Let us find the pressure at which K3Sb (P6_3/mmc) reaches a density of 2.39 g/cm³, to within 0.03 g/cm³. We try settings one at a time, calculating each with UPET at the PET-OMAD-S level. Only the settings 0, 1, 2 and 4 GPa are open to us, so we work with these.

At 4 GPa, the first calculation gives 2.95 g/cm³.
So far the result is too high. Here it helps that pressure raises the density. Following that, we move to 1 GPa, which gives 2.56 g/cm³.
A straight line through the last two runs reaches the target at about −0.3 GPa. The nearest available setting is 0 GPa, and it gives 2.38 g/cm³.
That is within the tolerance of the target, so no further runs are needed.